# Selecting one of the crystals with the Heusler structure by transverse speed of sound

Among 11 crystals with the Heusler structure, I searched for one with a transverse speed of sound within 0.08 km/s of 3.25 km/s, calculating the candidates one at a time with MACE-MPA-0 in MACE 0.3.16.

The following table shows, for every candidate, the mean nearest-neighbour distance known from earlier calculations.

| candidate | mean nearest-neighbour distance (Å) |
|---|---|
| AlFeCo2 | 2.4769 |
| NbWMo2 | 2.7722 |
| Li2LaGa | 2.9754 |
| PrMg2Cd | 3.1515 |
| VMn2Tl | 2.7065 |
| V2MnSi | 2.4970 |
| InFeCo2 | 2.5894 |
| Ac2ZnSn | 3.4844 |
| GaFeCo2 | 2.4839 |
| NbAlFe2 | 2.5658 |
| HfVMn2 | 2.6104 |

For crystals with the Heusler structure, earlier results indicate that a larger mean nearest-neighbour distance mostly goes with a smaller value of transverse speed of sound, and I chose the candidates with this in mind.

The first candidate is PrMg2Cd, and its transverse speed of sound comes out as 2.30 km/s.

Too low, so I looked for a smaller mean nearest-neighbour distance and took NbWMo2 (2.7722 Å). The result is 3.21 km/s.

I therefore take this crystal as the answer to the search, after two runs in total.